## Finding the thickness of a film with (10-10) faces that gives Co2Pd (P6_3/mmc) a chosen mean nearest-neighbour distance

The aim here is to find the thickness of a film with (10-10) faces at which the mean nearest-neighbour distance of Co2Pd (P6_3/mmc) reaches 2.4407 Å, to within 0.0010 Å. This was done with calculations using PET-OMat-S in UPET. For this part of the report, the only settings that could be modelled were 3.6, 7.2, 10.9 and 14.5 Å.

At 10.9 Å, the first calculation gives 2.4362 Å.

The result is too low, and a second point is needed to know which way to go. At 3.6 Å the value is 2.4193 Å.

Since the last step went the wrong way, a run was made on the other side at 14.5 Å, giving 2.4411 Å.

The result is within the tolerance of the target, so the search finished after three runs.